This section looks for the share of Si replaced by Sn at which the mean nearest-neighbour distance of SiC (wurtzite) is 1.883 Å, within 0.010 Å. All runs use r2SCAN in the unnamed code. The accessible settings are limited to 0, 33.3, 50, 83.3 and 100 %, and no intermediate values can be run.

Starting at 100 %, the result is 2.182 Å.

With the first run at the end of the available range and its result too high, all remaining candidates lie on one side. 83.3 % is tried next and gives 2.053 Å.

A straight line through the last two runs reaches the target at about 61 %. The nearest available setting is 50 %, which gives 1.955 Å.

Using a straight line through the last two runs, the estimate is about 26 %. The nearest setting, 33.3 %, yields 1.934 Å.

The last step went the right way but not far enough, so the next run is at 0 %, further on. It gives 1.883 Å.

That result lies within the tolerance, so the search stops here after five runs.